For AlCo (CsCl type), I searched for the share of Co replaced by Rh that gives a transverse speed of sound of 4.493 km/s, within 0.040 km/s. The runs used PBEsol in Quantum ESPRESSO. The runs are limited to 0, 33.3, 66.7 and 100 %.

Starting at 100 %, I got 3.660 km/s.
My first run sat at the very end of the available settings. Its value came out too low. So the search can only move in one direction. I ran 66.7 % next. The result is 3.792 km/s.
That step went the right way but not far enough. So I went further, to 33.3 %. It gives 4.059 km/s.
The last step helped, but not enough. 0 %, further along, gives 4.485 km/s.
That is within the tolerance, so the search stops here.